The maximum zone-centre phonon frequency without LO shift of CuBiSeO (P4/nmm) is to reach 446 cm⁻¹, within 2 cm⁻¹, by choice of the biaxial strain in the (110) plane. Runs use PBEsol in VASP 6.6.1. The settings open to calculation are -3, -2, -1 and 0 %, and no others.

The first run, at −1 %, gives 431 cm⁻¹.

Too low. With one run the direction is unknown, so a second run is made at −2 %: 446 cm⁻¹.

The result is within the tolerance, and the search stops.